This section finds the biaxial strain in the (001) plane at which CaTe (rock salt) has a density of 4.34 g/cm³, within 0.01 g/cm³. The runs use r2SCAN in GPAW. The available runs are limited to -1, 0, +1 and +2 %.

A first run is made at 0 %. The result is 4.27 g/cm³. The result so far is too low. Since stretching a crystal usually lowers its density, the next setting is -1 %. It gives 4.35 g/cm³. That is within the tolerance, so no further run is needed. Between the runs, an interpolation gives -0.88 % as the setting for exactly 4.34 g/cm³.